### Adjustment of the lattice parameter c of CdS (wurtzite) through the share of Cd replaced by Hg

The share of Cd replaced by Hg at which the lattice parameter c of CdS (wurtzite) reaches 6.779 Å, within 0.004 Å, is determined from calculations with PBEsol in VASP. Runs are possible at 0, 25, 50, 75 and 100 % only, and no other settings were considered.

The search is started at 50 %, which yields 6.764 Å.

This value is too low. Since a single run does not show in which direction the setting must be changed, a second calculation is performed at 100 %, which gives 6.794 Å.

The straight line through the two latest values crosses the target at roughly 75 %. Accordingly, 75 % is chosen as the nearest available setting, and 6.778 Å is obtained.

This is within the tolerance of the target, 6.779 Å, and the search was ended after three runs.